Which of 10 bismuth-doped crystals has a substitution energy of 2.7 eV, to within 0.3 eV? The substitution energy is calculated for one candidate at a time, with r2SCAN in the unnamed plane-wave code. Earlier calculations have already provided the change in volume per atom for all the candidates, which are listed here.

```json
[
  {"candidate": "CdCu2GeTe4", "crystal structure": "I-42m", "defect": "Bi-doped, cell of 32 atoms", "change in volume (%)": 0.4},
  {"candidate": "TaNbN2", "crystal structure": "P-6m2", "defect": "Bi-doped, cell of 36 atoms", "change in volume (%)": 2.6},
  {"candidate": "GeSnO4", "crystal structure": "Cmmm", "defect": "Bi-doped, cell of 24 atoms", "change in volume (%)": 6.8},
  {"candidate": "Cd5Hg2Te6Se", "crystal structure": "Imm2", "defect": "Bi-doped, cell of 28 atoms", "change in volume (%)": 0.4},
  {"candidate": "Sr2SnO4", "crystal structure": "Cmce", "defect": "Bi-doped, cell of 28 atoms", "change in volume (%)": 3.8},
  {"candidate": "Pb3O4", "crystal structure": "Pbam", "defect": "Bi-doped, cell of 28 atoms", "change in volume (%)": 1.0},
  {"candidate": "Ti2AlN", "crystal structure": "P6_3/mmc", "defect": "Bi-doped, cell of 32 atoms", "change in volume (%)": 4.0},
  {"candidate": "Si2Ge2SnC", "crystal structure": "Cm", "defect": "Bi-doped, cell of 36 atoms", "change in volume (%)": 0.7},
  {"candidate": "YScSi2O7", "crystal structure": "C2", "defect": "Bi-doped, cell of 33 atoms", "change in volume (%)": 4.4},
  {"candidate": "Ti", "crystal structure": "P6/mmm", "defect": "Bi-doped, cell of 36 atoms", "change in volume (%)": 1.5}
]
```

Previous work on bismuth-doped crystals shows that a larger change in volume per atom mostly comes with a higher substitution energy, which gives us a sensible order in which to try the candidates.

First, Bi-doped Si2Ge2SnC is calculated, giving a substitution energy of 0.2 eV.

Since the value is too low, we try Bi-doped TaNbN2, whose change in volume per atom is larger at 2.6 %. The result is 6.7 eV.

The last two results, joined by a straight line, point to a change in volume per atom near 1.4 %. We therefore try Bi-doped Ti (1.5 %), the nearest remaining candidate, and obtain 0.3 eV.

Over three runs, no crystal matched. Taking the results and the search rule together, the change in volume per atom of the crystal sought ought to lie between 1.5 % and 2.6 %. No candidate left untried has a value in that range, so the search ends here. The best result was 0.3 eV, for Bi-doped Ti.